The search for a given density among crystals that contain arsenic

Among 8 crystals that contain arsenic, one with a density of 4.38 g/cm³ within 0.08 g/cm³ is sought. Candidates are calculated one after the other with PBEsol+D3(BJ) using GPAW. For all candidates, the mean atomic mass is known in advance and is given below.

| candidate | mean atomic mass (u) |
|---|---|
| GaB2As3 (P3m1) | 53 |
| GaInAs2 (P3m1) | 84 |
| AlBAsN (P-6m2) | 32 |
| Al4SbAsP2 (Amm2) | 46 |
| SrPbAsBr (Pmm2) | 112 |
| AlGaIn2As3P (Cm) | 73 |
| Al2AsP (Pmn2_1) | 40 |
| AlBAs2 (R3m) | 47 |

Among crystals that contain arsenic, a higher mean atomic mass has generally been found to accompany a higher density in earlier results. The selection of candidates is guided accordingly. The first candidate is GaB2As3, with a density of 5.44 g/cm³. This value is too high, so a crystal with a lower mean atomic mass is considered next: AlBAsN, whose mean atomic mass is 32 u. It gives 3.60 g/cm³. A linear estimate from the last two results puts the target near a mean atomic mass of 41 u. The closest remaining candidate is Al2AsP (40 u), which yields 3.14 g/cm³. This departs from the rule of thumb: the result for Al2AsP lies further from the target, so factors other than the mean atomic mass must also play a part. Since the result falls short of the target, the next candidate is chosen with a higher mean atomic mass. This is AlBAs2, with a mean atomic mass of 47 u, and its calculation yields 4.40 g/cm³. With this result, the crystal sought has been found, the target of 4.38 g/cm³ having been met after four runs.